# Mean nearest-neighbour distance of Cd2HgTe3 (I-4m2) as a function of biaxial strain in the (001) plane

Target for Cd2HgTe3 (I-4m2): mean nearest-neighbour distance of 2.808 Å, tolerance 0.001 Å. The setting varied is biaxial strain in the (001) plane. Calculations use PET-OMAD-S in UPET 0.3.1. Only -2.4, -1.6, -0.8 and 0 % are open for calculation.

The starting run, at -1.6 %, yields 2.806 Å. Current result: too low. Because stretching a crystal usually moves its atoms apart, -0.8 % is the setting to try next. The run gives 2.811 Å. Result of the search: no setting fits. The neighbours -1.6 % and -0.8 % bracket 2.808 Å, but both lie outside the tolerance. Closest is -1.6 % with 2.806 Å. A straight line through both results crosses 2.808 Å at roughly -1.28 %.